Tuning the band gap of AlBPN (R3m) by shear strain between [1-100] and [0001]

The question is: what shear strain between [1-100] and [0001] brings the band gap of AlBPN (R3m) to 0.705 eV, to within 0.010 eV? The calculations use PBE+D3 in VASP. The available settings are 0, +1.5, +3 and +4.5 %. Values between them cannot be run.

Run 1 is at 0 % and gives 0.780 eV. The result of the first run, made at the edge of the range of settings, was above the target. This leaves settings on one side only. Of these, +1.5 % is run next, with the result 0.706 eV. The result meets the target of 0.705 eV within the tolerance. The search stops here.